# Locating a crystal with a given maximum zone-centre phonon frequency without LO shift among crystals of two elements

Which of 12 crystals of two elements has a maximum zone-centre phonon frequency without LO shift of 309.5 cm⁻¹, within 7.0 cm⁻¹? This is found by calculations with PET-MAD-S 1.6 in UPET 0.3.1, one candidate at a time.

The candidates are listed below, with their known mean atomic mass.

```
candidate     structure  mean atomic mass (u)
NbMo3              Immm                    95
Li5Sb               R32                    26
MoN             WC type                    55
Al3Hg             P-6m2                    70
Si3Ge7               Cm                    59
Li2S       antifluorite                    15
SiGe5              P3m1                    65
NbMo2              Fmmm                    95
ScRu          CsCl type                    73
PtRh              P-3m1                   149
Zn2Si       cubic Laves                    53
MgTe           wurtzite                    76
```

Earlier results for crystals of two elements show that those with a higher mean atomic mass mostly have a lower maximum zone-centre phonon frequency without LO shift. This is used to guide the choice. For NbMo3, taken first, a maximum zone-centre phonon frequency without LO shift of 223.9 cm⁻¹ is found. Too low a value is found. Next comes SiGe5, whose mean atomic mass is lower, at 65 u. The result is 389.1 cm⁻¹. By a linear estimate, a mean atomic mass of about 79 u is needed. The closest remaining candidate is MgTe (76 u). The result is 278.6 cm⁻¹. The last two results are joined by a straight line. It meets the target near a mean atomic mass of 73 u. So ScRu is taken, at 73 u, and gives 207.1 cm⁻¹. Against the rule of thumb, ScRu led away from the target. Clearly, the mean atomic mass does not decide everything. Further candidates are tried. As the value lies below the target, Al3Hg is selected, having a lower mean atomic mass of 70 u. It gives 311.7 cm⁻¹. This crystal is accordingly the one looked for, and no further crystals are examined.